At which share of Mo replaced by Ta does the formation energy of WMo3N4 (P-6m2) come to -0.4683 eV/atom, within 0.0400 eV/atom? We find out with HSE06 in the unnamed plane-wave code. We restrict the search to the settings we can compute, which are 0, 33.3, 66.7 and 100 %.

Run one uses 0 % and yields -0.2095 eV/atom.

The first run used a setting at one end of the range and gave a value that is too high. Only settings on one side remain. The next run therefore uses 33.3 %, which gives -0.4768 eV/atom.

That is close enough to -0.4683 eV/atom, and we stop here after two runs.

To hit -0.4683 eV/atom exactly, the setting would be about 32.2 %, by interpolation between the runs.